# Tuning Mg2Ge (antifluorite) to a chosen Debye temperature by varying the share of Ge replaced by Si

For Mg2Ge (antifluorite), we look for the share of Ge replaced by Si at which the Debye temperature comes to 449.7 K within 7.0 K. All runs use WC and are done in SIESTA. Runs can be done at 0, 25, 50, 75 and 100 %, but not at any setting in between or beyond.

We start at 25 % and get 477.0 K. The value is above the target, but one run alone cannot tell us which way to move. A second run at 75 % gives 543.4 K. A straight line through the last two runs reaches the target at about 4 %. The nearest available setting is 0 %, which gives 452.4 K. This result is close enough, so no further runs are needed.